## Choosing the thickness of a film with (100) faces that gives OsB2 (Pmmn) a target density of states near the Fermi level

Problem: at which thickness of a film with (100) faces does the density of states near the Fermi level of OsB2 (Pmmn) reach 0.245 states/eV per atom, within 0.009 states/eV per atom? We answer this with PBE calculations in CP2K 2026.2. Calculations are available only at the following settings: 4.3, 5.8, 7.2 and 8.7 Å.

The first run, at 4.3 Å, gives 0.428 states/eV per atom. Our first choice was an extreme setting, and it produced a value that is too high. Only one side of the range is left to search. Running 5.8 Å gives 0.328 states/eV per atom. Still short of the target, so we continue to 8.7 Å, which gives 0.247 states/eV per atom. We have reached the target of 0.245 states/eV per atom within the tolerance, so we stop.

For reference, all runs from this exercise are collected here in the order they were carried out.

```
thickness (Å)	DOS within 0.2 eV of the Fermi level (states/eV per atom)
4.3	0.428
5.8	0.328
8.7	0.247
```